At which pressure does the lattice parameter c of CsW3O9 (P6/mmm) reach 3.839 Å, within 0.003 Å? Calculations with PET-OMat-S in UPET 0.3.1 answer this. Calculations are available only at 0, 2.5, 5, 7.5 and 10 GPa.

At 0 GPa, the first result is 3.886 Å. The last result was too high. In general, pressure usually shortens the lattice parameters. This led to 5 GPa as the next setting, with a result of 3.854 Å.

A straight line through the last two runs reaches the target at about 7.3 GPa. The nearest available setting is 7.5 GPa. It gives 3.840 Å. This is close enough to the target. The search took three runs in all.